To find the biaxial strain in the (001) plane that gives Al3In2As4P (Imm2) a band gap of 1.77 eV (within 0.01 eV), I ran VASP with HSE06 at several settings. Before these runs, the structures were relaxed with a different method, PBEsol. We can only run it at 0, +1, +2 and +3 %.

First I tried 0 %. The result was 1.93 eV. My first run was at an end of the range. The value came out too high. That leaves settings on one side only, so I moved to +1 %. It gives 1.90 eV. Right direction, not far enough. I moved on to +2 %, and got 1.86 eV. The step helped but fell short. So I went further, to +3 %. That gave 1.77 eV. This lies within the tolerance of the target. The search took four runs.